**Which of the crystals that contain magnesium has the wanted band gap**

Candidates are 9 crystals that contain magnesium. Want band gap at 1.2 eV, within 0.1 eV. LAK in VASP 6.6.1, one at a time. Structures were relaxed beforehand with a different method, HSE06. Table of candidates with their known mean atomic mass:

```
candidate     structure  mean atomic mass (u)
MgHg2PbTe4          R3m                142.89
MgSiP2            I-42d                 28.58
MgZn2P2           P-3m1                 43.40
Mg5HgSe2S4         P3m1                 50.69
MgGeAs2           I-42d                 61.69
MgSn2Pb2Se5        Imm2                107.10
Mg3N2          P6_3/mmc                 20.19
MgGeSbAs     I2_12_12_1                 73.40
Mg3Hg2Se5         I-4m2                 86.90
```

We pick using a trend seen before in crystals that contain magnesium. Those with a higher mean atomic mass mostly have a smaller band gap. The trend is not assumed beyond crystals that contain magnesium.

1. MgHg2PbTe4 first. Result: 0.4 eV.
2. This is below the target, so a crystal with a lower mean atomic mass is next: Mg3Hg2Se5, with 86.90 u. It gives 1.2 eV.

That matches the target of 1.2 eV. This is the crystal we looked for.